Searching crystals of space group Pnma for a target mean nearest-neighbour distance

This section searches 8 crystals of space group Pnma for a mean nearest-neighbour distance of 2.59 Å within 0.05 Å. Each candidate is calculated in turn with PET-OMAD-S+D3(BJ) in UPET 0.3.1.

Each candidate comes with a known mean atomic mass, collected in the table below.

| candidate | mean atomic mass (u) |
|---|---|
| CsPbBr3 | 116.0 |
| BiClO | 86.8 |
| N2O | 14.7 |
| CuSbS2 | 62.4 |
| YHO2 | 30.5 |
| CuSbTe2 | 110.1 |
| ScHO2 | 19.5 |
| CuSbSe2 | 85.8 |

Earlier results establish a rule that holds for crystals of space group Pnma: the mean atomic mass and the mean nearest-neighbour distance mostly rise together. This rule steers the search.

The search starts at N2O, whose mean nearest-neighbour distance is 1.15 Å. The result is too low. A higher mean atomic mass points to CuSbTe2, with 110.1 u, and the calculation gives 2.59 Å. This crystal is the one the search looks for, so it ends here.